The search is for a crystal among 10 crystals of three elements whose mean nearest-neighbour distance is 2.66 Å within 0.03 Å. Calculations with r2SCAN in VASP 6.6.1 are done for one candidate at a time.

The mean atomic mass is already known for every candidate and is listed below.

```
candidate              mean atomic mass (u)
AlGa5Sb6 (P3m1)                          92
Ag2SiO3 (Cmcm)                           49
TiNiSn (half-Heusler)                    75
LiGaSe2 (I-42d)                          59
ScCuSe2 (I-42d)                          67
ZnGeN2 (R3m)                             42
In2Si2O7 (C2/m)                          36
Al2BP3 (P3m1)                            26
ZnRu2Sn (P4/mmm)                         97
CdCo7O8 (P3m1)                           41
```

For crystals of three elements, earlier results show that a higher mean atomic mass mostly goes with a larger mean nearest-neighbour distance. This was used to guide the choice.

Starting with Ag2SiO3, a value of 1.81 Å is found.

As the result is below the target, ZnRu2Sn was chosen next for its higher mean atomic mass (97 u). This gives 2.67 Å.

The result lies within tolerance, so this is the crystal being searched for.